### Search for a target mean nearest-neighbour distance among crystals that contain phosphorus

Calculations with revPBE+D3(BJ) in VASP determine the mean nearest-neighbour distance of 14 crystals that contain phosphorus, one at a time, until one comes to 2.3784 Å, within 0.0060 Å.

Known values of the mean atomic mass for all candidates are given below.

```
candidate        structure  mean atomic mass (u)
AlGaAsP                R3m                 50.65
AlP               wurtzite                 28.98
AlInAsP               Pmm2                 61.92
Cu3SbP               P-6m2                 68.67
AlInBiP               Pmm2                 95.44
GaInP2               P-4m2                 61.62
AlInSbP               Pmm2                 73.63
AlInAsP                R3m                 61.92
Al2Ga3InP6            P3m1                 46.98
Al3GaIn2As3P3           Cm                 58.17
Al3Ga2InAs3P3           Cm                 54.41
AlP            zinc blende                 28.98
Al2AsP               P-4m2                 39.96
Al4As3P              P-43m                 45.46
```

Earlier data on crystals that contain phosphorus show that the mean nearest-neighbour distance is mostly larger where the mean atomic mass is higher. This holds for crystals that contain phosphorus and directs the search.

The first candidate is AlP (zinc blende), with a mean nearest-neighbour distance of 2.3461 Å.

The target lies above this value, so Al2AsP, at a higher mean atomic mass of 39.96 u, is calculated next: 2.3781 Å.

This crystal meets the target of 2.3784 Å, so the search stops here.